Here is our question. At which biaxial strain in the (001) plane does the in-plane stress of Cu2GeSe3 (Imm2) reach 0.34 GPa, within 0.08 GPa? We answer it with r2SCAN calculations in the unnamed code. Keep in mind that only a few settings are available. They are -1, -0.5, +0.5 and +1 %.

Our starting point is -1 %. There the calculation gives -0.80 GPa.

The current value is too low. Here the physics helps, since more stretching needs more tensile stress. The next setting is therefore +0.5 %. It gives 0.38 GPa.

+0.5 % is the answer. It gives 0.38 GPa, which meets the target of 0.34 GPa. This took two runs.

If we interpolate between the runs, we can go one step further. Exactly 0.34 GPa would be reached near +0.449 %.